Biaxial strain in the (100) plane and the mean nearest-neighbour distance of CrAs (Pnma): locating a target value

The task is to find the biaxial strain in the (100) plane at which CrAs (Pnma) has a mean nearest-neighbour distance of 2.4513 Å. A deviation of 0.0010 Å is allowed. Each run is a calculation with PBE, done in the unnamed plane-wave code. The allowed settings are -2.4, -1.6, -0.8 and 0 %. We cannot run a calculation at any other setting.

The first run is at −0.8 %. It gives 2.4661 Å. We have a value that is too high. It is known that stretching a crystal usually moves its atoms apart. This points to −1.6 % as the next setting. That run gives 2.4585 Å. The last two runs define a straight line. On it, the target lies at roughly −2.36 %. The closest setting we can use is −2.4 %, which gives 2.4515 Å. The target of 2.4513 Å is reached within the tolerance. The search ends after three runs.

The next table sums up every run described above. The order is the order of the runs.

```
strain (%)	mean nearest-neighbour distance (Å)
-0.8	2.4661
-1.6	2.4585
-2.4	2.4515
```